Setting the volume per atom of Ta3Nb3Si4 (Amm2) by variation of biaxial strain in the (001) plane

The aim was to find the biaxial strain in the (001) plane at which the volume per atom of Ta3Nb3Si4 (Amm2) reached 15.63 Å³, within 0.03 Å³. This was determined by calculations with PBE in GPAW. The calculations were restricted to -1.6, -0.8, 0, +0.8 and +1.6 %, and no other settings were available.

The initial setting was 0 %, for which 15.96 Å³ was obtained. The current value was too high, and because stretching a crystal usually gives it more volume, the search turned to the side this implied. At -0.8 % the result was 15.80 Å³. The last two results, joined by a straight line, pointed to roughly -1.65 %. Since -1.6 % was the nearest available setting, the run was made there, giving 15.64 Å³. As this was within the tolerance, the search stopped at that point.